Which of the crystals of space group Pm has the required longitudinal speed of sound

Using UPET at the PET-OMat-S level, we looked for a crystal among 14 crystals of space group Pm whose longitudinal speed of sound is 3.469 km/s, within 0.200 km/s, one calculation at a time.

From earlier calculations, the candidates have the following mean nearest-neighbour distances:

\begin{tabular}{lr}
\hline
candidate & mean nearest-neighbour distance (Å) \\
\hline
CoPt7Si8 & 2.39 \\
AlGa3SbAs3 & 2.51 \\
Cu3Ag7Pd2Sn4 & 2.80 \\
ZrV3Si4 & 2.47 \\
Ni3IrSi4 & 2.32 \\
Al5NiCuRu3 & 2.54 \\
ZrHfW2Si4 & 2.55 \\
Al2Co5Cu3 & 2.46 \\
AlGa2AuP4 & 2.38 \\
TiTa2Nb3C6 & 2.21 \\
Y2Sc5InN8 & 2.28 \\
PdPtGe & 2.53 \\
Pb8TeSe3S4 & 3.05 \\
CoPtIr2Si4 & 2.38 \\
\hline
\end{tabular}

Earlier results for crystals of space group Pm suggest that the longitudinal speed of sound is mostly lower where the mean nearest-neighbour distance is larger, and the search uses this as a guide.

The first candidate is Ni3IrSi4, with a longitudinal speed of sound of 5.946 km/s.

That is too high, so next is a crystal with a larger mean nearest-neighbour distance: Cu3Ag7Pd2Sn4, at 2.80 Å. It gives 3.434 km/s.

So this is the one, and the search is complete after two runs.